**Candidates among crystals that contain yttrium with a prescribed maximum zone-centre phonon frequency without LO shift**

Which of 13 crystals that contain yttrium has a maximum zone-centre phonon frequency without LO shift of 116 cm⁻¹, within 20 cm⁻¹? The maximum zone-centre phonon frequency without LO shift is calculated for one candidate at a time, with PET-MAD-S 1.6 in UPET 0.3.1. The volume per atom of each candidate, known from earlier calculations, is listed in the following table.

```
candidate  structure  volume per atom (Å³)
Y3TlP4         Pm-3m                  23.3
YN         rock salt                  14.8
YPb2PS6        Fm-3m                  22.5
Y3Sc4N7         R-3m                  12.7
Y3ScGa2N6         Cm                  15.0
Lu2Y            R-3m                  29.9
YScAl2N4         R3m                  10.6
Y2In3N5         Immm                  13.4
YZrHCl           R3m                  19.5
YNbSi2        Pmn2_1                  18.0
LiY2Zn8In       Pmmm                  18.0
Cs2YAgCl6     P4/mmm                  32.0
YZr          WC type                  27.4
```

In the earlier results for crystals that contain yttrium, the maximum zone-centre phonon frequency without LO shift was mostly lower for crystals whose volume per atom is larger. This trend guided the order in which candidates were examined. The calculation for the first candidate, Y3Sc4N7, yields 615 cm⁻¹. With the result too high, YPb2PS6 is taken next, as its volume per atom of 22.5 Å³ is larger. It gives 423 cm⁻¹. The last value lies above the target. Moving to a larger volume per atom, Lu2Y (29.9 Å³) is calculated, and 109 cm⁻¹ is obtained. The target of 116 cm⁻¹ is matched within the tolerance by this crystal, and the search was closed after three runs.